Worked example: choosing from crystals that contain boron by minimum direct gap

Here we search 10 crystals that contain boron for a minimum direct gap of 3.490 eV, allowing 0.200 eV either way. Every calculation is an HSEsol run in VASP, made for one candidate before moving on. Before these calculations were made, each structure was relaxed using PBE. The known mean atomic masses of the candidates are these.

```
candidate    structure  mean atomic mass (u)
B2PN               R3m                  16.7
B2AsN            P-4m2                  27.6
BN            wurtzite                  12.4
In3BN4            P3m1                  51.4
BP            wurtzite                  20.9
AlB5N6              R3                  13.8
AlB2N3            Imm2                  15.1
B2PN              P3m1                  16.7
AlB2P3            P3m1                  23.6
BSb        zinc blende                  66.3
```

We are guided by earlier results for crystals that contain boron: within this group, a higher mean atomic mass mostly goes with a smaller minimum direct gap.

For the first candidate, In3BN4, we obtain a minimum direct gap of 0.963 eV. The target has not been reached, and so the next choice is B2AsN, with a lower mean atomic mass (27.6 u). This gives 0.648 eV. The result for B2AsN moved away from the target, against the rule of thumb, so the mean atomic mass is not all that counts. The search goes on. Since the value is too low, we choose BN, with a lower mean atomic mass of 12.4 u, and obtain 9.840 eV. A straight line through the last two results puts the target at a mean atomic mass of about 22.9 u. Of the candidates left, AlB2P3 (23.6 u) comes nearest, and it gives 2.224 eV. Drawing a straight line through the two most recent results, we expect the target near a mean atomic mass of 21.7 u. The closest remaining candidate is BP, at 20.9 u, which yields 3.603 eV. This is the crystal we were looking for, so the search ends here.